We look for the biaxial strain in the (001) plane that gives MnIr (P4/mmm) a strain normal to the plane of -2.521 %, within 0.300 %, using SevenNet-l3i5 calculations in SevenNet. Runs can only be set up at the following settings: -2.4, -1.2, +1.2 and +2.4 %.

The search begins at -2.4 %, which gives 2.566 %. So far the result is too high, and it is known that a crystal that is stretched in a plane usually gets thinner across it. The search therefore continues with -1.2 % and obtains 1.296 %. From a linear estimate based on the last two runs, the target lies near +2.4 %. The closest setting we can use is +2.4 %, giving -2.572 %. With this, the result is within the tolerance and we stop after three runs.